Looking among crystals of three elements for one with a given band gap

Which of these 8 crystals of three elements has a band gap of 0.94 eV, give or take 0.06 eV? One candidate at a time, PW91 calculations in PySCF 2.15.1 answer that. Structures came from an earlier relaxation with PBEsol. Below is the mean atomic mass of each candidate, which is known in advance.

\begin{tabular}{lr}
\hline
candidate & mean atomic mass (u) \\
\hline
SrTiO3 (Amm2) & 37 \\
HfGeO4 (Cmmm) & 53 \\
Rb2SnCl6 (Fm-3m) & 56 \\
Gd2AuSb4 (P-4m2) & 143 \\
Zn3SeS2 (R3) & 57 \\
SrZrO3 (cubic perovskite) & 45 \\
BaTiO3 (Amm2) & 47 \\
ScCoTe (half-Heusler) & 77 \\
\hline
\end{tabular}

The choice is guided by a trend seen in earlier results for crystals of three elements: a higher mean atomic mass mostly goes with a smaller band gap.

A first run on SrZrO3 yields 3.33 eV. To bring the value down, Gd2AuSb4 is next, as its mean atomic mass is higher (143 u). The result is 0.00 eV. Too low. Moving to a lower mean atomic mass, the next candidate is ScCoTe at 77 u, giving 0.98 eV. It falls within the tolerance, so the crystal has been found.